# Share of In replaced by Ga needed for a given lattice parameter a in InS (single layer)

We look for the share of In replaced by Ga that brings the lattice parameter a of InS (single layer) to 3.7619 Å, within 0.0100 Å, using PBE calculations in VASP 6.6.1. Runs are possible only at the following settings: 0, 33.3, 50, 83.3 and 100 %.

At 83.3 % the first run gives 3.6744 Å. Since the value is too low and the direction is not yet known, the next run is at 50 %. It gives 3.7650 Å. This lies within the tolerance of the target, so no further run is needed. Total: two runs. For exactly 3.7619 Å, interpolation between runs gives about 51.1 %.